The target is a shortest interatomic distance of 2.709 Å for AgInTe2 (chalcopyrite), with a tolerance of 0.001 Å. The uniaxial strain along z is varied between runs, each calculated with LDA in the unnamed plane-wave code. At settings other than 0, +0.75, +2.25 and +3 %, no runs could be done.

The first run, at +0.75 %, gives 2.716 Å. It is known that stretching a crystal usually moves its atoms apart. With the current value too high, the search therefore moves to 0 %, where the result is 2.709 Å. With this value the tolerance is met, and the search is complete.